## Target formation energy among crystals of four elements

Goal: a formation energy of -0.449 eV/atom ± 0.060 eV/atom among 10 crystals of four elements. Candidates are calculated one by one (PBEsol, GPAW).

Mean nearest-neighbour distance for each candidate, from earlier calculations:

<table>
<tr><th>candidate</th><th>structure</th><th>mean nearest-neighbour distance (Å)</th></tr>
<tr><td>HfCu2WO6</td><td>R-3</td><td>1.96</td></tr>
<tr><td>Ba2ZrSnO6</td><td>Fm-3m</td><td>2.24</td></tr>
<tr><td>Mg3Zn3Se2S4</td><td>P3m1</td><td>2.39</td></tr>
<tr><td>YScAlN3</td><td>Amm2</td><td>2.13</td></tr>
<tr><td>Na3PN2O6</td><td>Imm2</td><td>1.61</td></tr>
<tr><td>BaNi2BiAs</td><td>I4mm</td><td>2.60</td></tr>
<tr><td>Rb2Mg2SbP</td><td>P4mm</td><td>3.01</td></tr>
<tr><td>BiSbTe2Se</td><td>Cm</td><td>2.94</td></tr>
<tr><td>NbW3Si6Ge2</td><td>Cm</td><td>2.61</td></tr>
<tr><td>Ti2Nb3VN6</td><td>P3m1</td><td>2.12</td></tr>
</table>

Earlier results for crystals of four elements show that those with a larger mean nearest-neighbour distance mostly have a higher formation energy. This guides the choice.

The first run, for Na3PN2O6, gives -1.192 eV/atom. Too low. Next is HfCu2WO6, whose mean nearest-neighbour distance is larger (1.96 Å). Result: -1.945 eV/atom. HfCu2WO6 moves away from the target, so mean nearest-neighbour distance is not the only factor. Continuing. Since the value is below the target, we move to a larger mean nearest-neighbour distance and take NbW3Si6Ge2, whose mean nearest-neighbour distance is 2.61 Å. The result is -0.380 eV/atom. A straight line through the last two results puts the target at a mean nearest-neighbour distance of about 2.58 Å. Nearest among those left is BaNi2BiAs (2.60 Å), which gives -0.482 eV/atom. This is the crystal sought. The search took four runs.